## The transverse speed of sound of PtW3 (Pm-3n) as a function of share of W replaced by Ta

At which share of W replaced by Ta does the transverse speed of sound of PtW3 (Pm-3n) reach 2.26 km/s, within 0.01 km/s? Calculations with PET-OMAD-S in UPET are used to answer this. Calculations are available at 16.7, 66.7, 83.3 and 100 % and at no other settings.

The search opens with a run at 66.7 %, which gives 2.20 km/s.

The value falls short of the target, but one run alone does not reveal which way the setting should change. A second run at 100 % gives 2.33 km/s.

Fitting a straight line to the last two runs gives an estimate of about 82 % for the target. With 83.3 % as the nearest available setting, the result is 2.26 km/s.

This lies within the tolerance of the target, and the search ends after three runs.